### Band gap among crystals of space group Pmn2_1

The search looked for a band gap of 1.6 eV, within 0.1 eV, among 8 crystals of space group Pmn2_1. Each candidate was calculated in turn in SIESTA 5.4.2 at the WC level.

The following table lists the mean nearest-neighbour distance of every candidate, as obtained in earlier calculations.

```
candidate  mean nearest-neighbour distance (Å)
CoNiSi2                                 2.2688
NiPtSi2                                 2.3535
AlCuS2                                  2.2345
AlCuSe2                                 2.3743
LiAgF2                                  1.9735
AlCuTe2                                 2.5678
TaVO5                                   1.7915
NiAuB                                   2.0791
```

In earlier results for crystals of space group Pmn2_1, those with a larger mean nearest-neighbour distance tended to have a smaller band gap. Candidates were chosen with this in mind. The first candidate was AlCuSe2, whose band gap came out as 0.0 eV. The result was too low, so a crystal with a smaller mean nearest-neighbour distance was taken next: LiAgF2, whose mean nearest-neighbour distance is 1.9735 Å. It gave 1.1 eV. A candidate with a smaller mean nearest-neighbour distance was needed because the result was too low. TaVO5, with 1.7915 Å, gave 1.6 eV. The crystal therefore met the requirement, and the search stopped here.